Which of 9 crystals that contain niobium has a volume per atom of 10.86 Å³, within 0.30 Å³? To answer this, the volume per atom is calculated with PBEsol in ABINIT 10.8.3 for one candidate after another.

Each candidate's mean atomic mass is already available and is shown in the table below.

```
candidate          structure  mean atomic mass (u)
Li3NbO4                I-43m                  22.2
CsNbSe3     cubic perovskite                  92.5
Nb3Al                  Pm-3n                  76.4
TaNb2W               Heusler                 137.7
NbVBi2O8               I-4m2                  57.5
Nb5Mo3                P4/mmm                  94.0
BaSrZrNbO6             F-43m                  50.5
BaSrTiNbO6             F-43m                  46.2
Li2NbVO6                  R3                  25.4
```

The selection is guided by a trend seen in earlier results for crystals that contain niobium: a higher mean atomic mass mostly comes with a larger volume per atom.

The first candidate is CsNbSe3, and its volume per atom comes out at 26.51 Å³. This is too high, so the next candidate has a lower mean atomic mass: Li3NbO4, whose mean atomic mass is 22.2 u. It gives 9.17 Å³. A linear estimate from the last two results places the target near a mean atomic mass of 29.1 u. The closest remaining candidate is Li2NbVO6 (25.4 u), which gives 9.92 Å³. This is too low, so the next candidate has a higher mean atomic mass: BaSrTiNbO6, whose mean atomic mass is 46.2 u. It gives 12.71 Å³. The search stops here. Based on the results collected and the rule used for the search, the crystal we are looking for should have a mean atomic mass between 25.4 u and 46.2 u, but no candidate that has not yet been tried lies in that interval. The nearest value found was 9.92 Å³, for Li2NbVO6.